# Matching a target formation energy among crystals of space group P3m1 that contain sulfur

Among 9 crystals of space group P3m1 that contain sulfur, which one comes to a formation energy of -0.744 eV/atom, within 0.010 eV/atom? To find out, PET-OMAD-S calculations are run in UPET, one crystal at a time. We already have the mean atomic mass for all candidates, as listed here.

| candidate | mean atomic mass (u) |
|---|---|
| TiMoSeS | 63.71 |
| Zn3CdSeS3 | 60.46 |
| Zn6Cd2SeS7 | 57.53 |
| TiWSeS | 85.68 |
| ZnCd2TeS2 | 80.32 |
| InCuSeS | 72.35 |
| InBiS | 118.62 |
| Cd4SeS3 | 78.10 |
| Cd3TeSeS | 95.98 |

Among crystals of space group P3m1 that contain sulfur, a higher mean atomic mass has mostly gone with a higher formation energy in earlier results. The search uses this to pick candidates.

For InCuSeS, the first candidate, the result is -0.380 eV/atom. The result is too high. We move to a crystal with a lower mean atomic mass, Zn3CdSeS3 (60.46 u), which gives -0.709 eV/atom. The linear estimate from the last two results is a mean atomic mass of about 59.20 u. The closest remaining candidate is Zn6Cd2SeS7 (57.53 u). It gives -0.741 eV/atom. That matches the target -0.744 eV/atom within the tolerance, and the search ends after three runs.